Using PET-OMat-S in UPET, I look for the shear strain between [010] and [100] at which the mean nearest-neighbour distance of Mn2FeNi3 (Pmmm) equals 2.4717 Å, within 0.0030 Å. For this exercise, runs are possible at 0, +2.25, +4.5 and +6.75 % only.

My first run, at 0 %, gives 2.5115 Å. Too high on the first run, at a setting that cannot be pushed further: so the remaining candidates all lie on one side. The next run uses +4.5 % and gives 2.4719 Å. That is close enough to 2.4717 Å, and the search ends.